**Tuning the mean nearest-neighbour distance of GeSnSe2S2 (Pm) by strain along [001] under uniaxial stress**

Question: at which strain along [001] under uniaxial stress does the mean nearest-neighbour distance of GeSnSe2S2 (Pm) come to 2.5374 Å, within 0.0006 Å? I answer it with PBE+D3(BJ) calculations in GPAW. My choice is limited to 0, +0.8, +1.6 and +2.4 %.

The first run, at 0 %, gives 2.5264 Å.

The value so far is too low. Since stretching a crystal usually moves its atoms apart, I moved to +1.6 %, which gave 2.5347 Å.

The last two points, joined by a straight line, put the target near +2.12 %. Closest available: +2.4 %. It gives 2.5378 Å.

That is within the tolerance, so I stop here.